## Locating the share of Ba replaced by Sr at which Ba6GaBiO2 (P4/mmm) reaches a set density of states near the Fermi level

The question for Ba6GaBiO2 (P4/mmm) is which share of Ba replaced by Sr gives a density of states near the Fermi level of 0.48 states/eV per atom within 0.01 states/eV per atom. Runs with PBE in the unnamed code settle it. Only the settings 0, 16.7, 50 and 83.3 % can be computed, and the search is restricted to them.

The first run, at 83.3 %, gives 0.26 states/eV per atom. Run one was made at the edge of the available settings. Its value was too low, which leaves settings on one side only. Setting 50 % comes next and gives 0.33 states/eV per atom.

Going further in the same direction, the run at 0 % gives 0.48 states/eV per atom. The result is close enough to 0.48 states/eV per atom, and no further runs are needed.